The question was which of 8 crystals of the Cu3Au type that contain palladium has a bulk modulus of 106 GPa, within 4 GPa. We calculated the bulk modulus for one candidate at a time with PBE in CP2K.

From earlier calculations we had the following values of formation energy for the candidates.

```
candidate  formation energy (eV/atom)
TiPd3                           −0.65
PdPt3                           −0.02
Pd3Ir                            0.16
ScPd3                           −0.87
Au3Pd                           −0.07
Cd3Pd                           −0.20
LaPd3                           −0.76
Pd3Ru                            0.20
```

Earlier results for crystals of the Cu3Au type that contain palladium showed that those with a higher formation energy mostly have a higher bulk modulus. This guided the choice of candidates.

The search began with Pd3Ir. Its bulk modulus was 212 GPa.

The value was above the target. We moved to a lower formation energy and took LaPd3 (−0.76 eV/atom), which gave 108 GPa.

This was the crystal we were looking for, so the search ended after two runs.